The aim is to find the biaxial strain in the (001) plane at which the volume per atom of Zr3HfTi2N6 (Cm) reaches 11.098 Å³, within 0.010 Å³. This is determined by calculations with PBEsol in the unnamed plane-wave code. Calculations are available only at the following settings: -1, -0.5, 0, +0.5 and +1 %.

At 0 %, the starting point, the calculation returns 10.950 Å³. The present value is too low. As stretching a crystal usually gives it more volume, the appropriate next setting is +1 %. The calculation at this setting gives 11.100 Å³. This result is within the tolerance, and the search ends after two runs. Interpolation between the calculated points places the exact value of 11.098 Å³ at approximately +0.987 %.